Tuning the volume per atom of LiMgAs (half-Heusler) by share of As replaced by Bi

The volume per atom of LiMgAs (half-Heusler) is to reach 18.86 Å³, within 0.30 Å³, by choice of the share of As replaced by Bi. Runs use PBEsol+D3 in GPAW. The settings open to calculation are 0, 25, 50, 75 and 100 %, and no others.

First run at 50 %: 21.83 Å³.

Too high. With one run the direction is unknown, so a second run is made at 100 %: 24.96 Å³.

The last two runs, joined by a straight line, put the target at about 3 %. The run at 0 %, nearest available, gives 18.96 Å³.

This meets the target within the tolerance. The search ends after three runs.